At which strain along [100] under uniaxial stress does the mean nearest-neighbour distance of ZrWMo2S8 (Pmm2) reach 2.4254 Å, within 0.0001 Å? We answer this with calculations using PBE+D3(BJ) in VASP. One practical point before we go on: calculations can be done only at -2, -1, 0, +1 and +2 %.

For a start, we try 0 %, which gives 2.4238 Å.

Our result is too low, so we need to move the setting. We know that stretching a crystal usually moves its atoms apart. That points us to +2 %, which gives 2.4257 Å.

The target lies between the results at 0 % and +2 %, so the next run is at +1 %, which lies between them. It gives 2.4254 Å.

With 2.4254 Å at +1 %, we have reached the target of 2.4254 Å, after three runs.